The question addressed here is which of 11 crystals that contain molybdenum has a degree of spin polarisation near the Fermi level of 68.6 %, within 4.0 %. The degree of spin polarisation near the Fermi level is calculated with PBE in FLEUR, one candidate at a time. The table below lists the candidates together with their mean atomic masses, which are already known.

| candidate | structure | mean atomic mass (u) |
|---|---|---|
| CoMo | R-3m | 77 |
| Co4Ni3Mo | P-4m2 | 63 |
| PdMoSi | half-Heusler | 77 |
| Ba2FeMoO6 | Fm-3m | 52 |
| TiAlCoMo | F-43m | 57 |
| CoMo2 | fluorite | 84 |
| FeMo2 | Fmmm | 83 |
| FeMo | R-3m | 76 |
| FeMo | P4/mmm | 76 |
| Ba2CoMoO6 | Fm-3m | 53 |
| NiMo | P4/mmm | 77 |

Among crystals that contain molybdenum, a higher mean atomic mass has mostly gone with a lower degree of spin polarisation near the Fermi level in earlier results, and the search makes use of this.

For PdMoSi, the first candidate, the calculated degree of spin polarisation near the Fermi level is 52.6 %.

With the value too low, FeMo (R-3m) is chosen next for its lower mean atomic mass of 76 u. Its result is 14.8 %.

Against the rule of thumb, FeMo (R-3m) lies further from the target than the previous candidate. The mean atomic mass alone therefore does not determine the result, and the search proceeds. Since the value is too low, a candidate with a lower mean atomic mass follows, namely Co4Ni3Mo with 63 u. The calculation gives 67.2 %.

The search is complete, since this crystal meets the target, 68.6 %.